At what share of Ti replaced by Ge does the lattice parameter a of TiO2 (Fd-3m) reach 8.157 Å, within 0.020 Å? We answer this with PBEsol calculations in the unnamed code. Runs are limited to 0, 25, 50, 75 and 100 %, and no intermediate settings are available.

The initial calculation at 100 % yields 7.948 Å. At the extreme setting used first, the value was too low. Settings on one side are therefore the only ones left, and 50 % was tried next. It gave 8.158 Å.

With this, the target of 8.157 Å is met within the tolerance, and the search stops here. From an interpolation between the runs, exactly 8.157 Å would lie near 50.2 %.